Which of the crystals that contain silicon has the wanted density

The question is this. Which of 12 crystals that contain silicon has a density of 3.18 g/cm³, within 0.10 g/cm³? The density is calculated for one candidate at a time, with r2SCAN in VASP 6.6.1.

For every candidate, the mean atomic mass is already known. The table lists it.

```
candidate            mean atomic mass (u)
TaSi2 (Pn-3m)                        79.0
SiC (Cmm2)                           20.0
Zr3Si (P6_3/mmc)                     75.4
CoSi (rock salt)                     43.5
Ti3Si (Fm-3m)                        42.9
SiO2 (P3_121)                        20.0
RuSi (P2_13)                         64.6
Si3N4 (Fd-3m)                        20.0
Si3Sb (Cu3Au type)                   51.5
Si3Sn (Fm-3m)                        50.7
Si2Sn (cubic Laves)                  58.3
Si3B (Cu3Au type)                    23.8
```

For crystals that contain silicon, earlier results indicate that the mean atomic mass and the density tend to rise together. This informs which candidate to try. A first calculation, for Si3Sn, gives a density of 4.68 g/cm³. The result lies above the target. We therefore turn to a crystal with a lower mean atomic mass: SiC, at 20.0 u. Its value is 3.22 g/cm³. With this result the target is met. The search ends here.